The task is to find which of 12 crystals that contain fluorine has a longitudinal speed of sound of 7.0 km/s, within 0.1 km/s. The longitudinal speed of sound is computed with r2SCAN in the unnamed code, one candidate at a time.

The mean atomic mass is already known for every candidate and is listed below.

| candidate | mean atomic mass (u) |
|---|---|
| BaCa3Cl4F4 (I4mm) | 39.61 |
| CuSnPF (P4/mmm) | 58.06 |
| MnCoF6 (R-3) | 28.48 |
| RbF (rock salt) | 52.23 |
| SnSF2 (P4/mmm) | 47.19 |
| MgMnF6 (Fm-3m) | 24.15 |
| SrNiF6 (R-3m) | 32.54 |
| BaClF (P4/nmm) | 63.93 |
| KCdF3 (cubic perovskite) | 41.70 |
| CsSnF3 (cubic perovskite) | 61.72 |
| Ba2SrF6 (P-3m1) | 52.92 |
| CaMnF6 (Fm-3m) | 26.13 |

We rely on a trend seen earlier for crystals that contain fluorine: where the mean atomic mass is higher, the longitudinal speed of sound is mostly lower. This helps decide which candidate comes next.

1. The first candidate is CaMnF6, and its longitudinal speed of sound comes out at 6.1 km/s.
2. The result falls short, so we pick MgMnF6, with a lower mean atomic mass of 24.15 u. Its result is 7.0 km/s.

This crystal meets the target of 7.0 km/s within the tolerance, so it is the one we were looking for, found after two runs.